At what strain along [001] under uniaxial stress does Ni3Sn2Sb2 (C2/m) reach a density of 8.52 g/cm³, within 0.01 g/cm³? To find out, I run calculations with r2SCAN in the unnamed code. The setup allows runs at -3, -1.5, 0, +1.5 and +3 %, with no settings in between or beyond these.

The run at 0 % comes out at 8.61 g/cm³. So far the result is too high. It is known that stretching a crystal usually lowers its density. That points to +3 % as the next setting, and it gives 8.52 g/cm³. This meets the target of 8.52 g/cm³ within the tolerance, which ends the search.